**NbPt6Mo (P-6m2): the strain along [0001] under uniaxial stress for a given transverse strain**

At which strain along [0001] under uniaxial stress does the transverse strain of NbPt6Mo (P-6m2) reach 0.65 %, within 0.06 %? Calculations with r2SCAN in VASP 6.6.1 answer this. The available settings are limited to -2, -1, +1 and +2 %.

The search begins at +1 %, which gives -0.28 %. So far the value is too low. It is known that a crystal that is stretched in one direction usually shrinks across it. This points to -1 % as the next setting. The result is 0.29 %.

The linear estimate from the last two runs is about -2.3 %. The next run uses the nearest available setting, -2 %, and gives 0.61 %. This is within the tolerance. The search ends.